Which share of S replaced by Se gives WMo3S8 (Imm2) a lattice parameter a of 3.223 Å, within 0.006 Å? Calculations with MACE-MPA-0+D3(BJ) in MACE will tell us. Our options for the calculation are 0, 12.5, 50, 75 and 100 %. Any answer has to be one of these.

Starting with 100 %, the result is 3.281 Å. Look at where we started: an end of the range, and the value was already too high. Only one direction is left, so we go to 50 %, which gives 3.221 Å. Close enough to 3.223 Å, and the search ends after two runs. If we interpolate between the runs, we'd hit exactly 3.223 Å at roughly 51.7 %.